Calculations with PET-OMat-S in UPET 0.3.1 were performed for one candidate at a time, to identify which of 12 crystals that contain titanium has a density of 9.09 g/cm³ within 0.20 g/cm³. The mean atomic mass of each candidate, known beforehand, is listed below.

| candidate | structure | mean atomic mass (u) |
|---|---|---|
| Ti2GaC | P6_3/mmc | 44.4 |
| TiAlW4 | Cmmm | 135.0 |
| TiAl2Co | Heusler | 40.2 |
| ZrTiNb2Si4 | Pmm2 | 54.7 |
| ZrTi2Cr2N5 | R3m | 36.1 |
| TiCrRu2N2 | P4mm | 55.0 |
| HfTiO4 | C2 | 48.4 |
| TiCrN2 | R-3m | 32.0 |
| CsYTi2O6 | P4/mmm | 41.4 |
| BaSrTi2O6 | R3m | 41.7 |
| HfTiRu3 | P4mm | 105.9 |
| Hf3TiO8 | P-43m | 59.3 |

The choice of candidates relied on earlier results for crystals that contain titanium, in which the density is mostly higher where the mean atomic mass is higher. The search starts with HfTiRu3, which gives 11.18 g/cm³. Since the value exceeds the target, Hf3TiO8 was taken next because of its lower mean atomic mass of 59.3 u. The result is 9.06 g/cm³. This crystal is the one sought, and the search ends after two runs.